Mean nearest-neighbour distance screening of crystals that contain oxygen

Goal: pick, from 10 crystals that contain oxygen, a crystal with a mean nearest-neighbour distance of 1.81 Å within 0.02 Å. The mean nearest-neighbour distance comes from PBEsol runs in GPAW, one candidate at a time.

Below, the table shows the mean atomic mass already available for all candidates.

```
candidate          structure  mean atomic mass (u)
Zr2GeSnO8               Cmm2                 41.81
HfMoCO                  P3m1                 75.61
Al4GeO8                 C2/m                 23.73
Ca3ZnO4                Pm-3m                 31.20
Cu2SiO4             I4_1/amd                 31.31
NaPb2BiO6               P4mm                 74.24
MgTiO3      cubic perovskite                 24.03
Al2O3                   C2/c                 20.39
MgMnO2                P4/mmm                 27.81
Ba3MgNb2O9             P-3m1                 51.07
```

Within crystals that contain oxygen, a higher mean atomic mass mostly means a larger mean nearest-neighbour distance, as earlier results show. This trend steers the selection.

The first candidate is NaPb2BiO6, with a mean nearest-neighbour distance of 2.14 Å. Above target. Next comes Zr2GeSnO8, with a lower mean atomic mass (41.81 u), and the result is 1.98 Å. To bring the value down, we pick a crystal with a lower mean atomic mass, Al4GeO8 at 23.73 u. It gives 1.81 Å. This crystal meets the target of 1.81 Å, so the search ends after three runs.